# Strain along [111] under uniaxial stress needed to reach a target band gap in CdS (zinc blende)

At which strain along [111] under uniaxial stress does the band gap of CdS (zinc blende) reach 1.37 eV, within 0.01 eV? This is answered here by calculations with rSCAN in Quantum ESPRESSO. Before these calculations, the structures had been relaxed with another method, PBEsol. The runs were limited to 0, +1.2, +2.4 and +3.6 %, and any answer has to be chosen from among these settings.

A first calculation at 0 % yields 1.41 eV. The search began at one boundary of the settings, where the value proved too high. Moving to the only side left, it tries +2.4 % and finds 1.33 eV. The last two results, joined by a straight line, reach the target at about +1.2 %. Taking the nearest available setting, +1.2 %, gives 1.37 eV. Since this lies within the tolerance, the search is finished.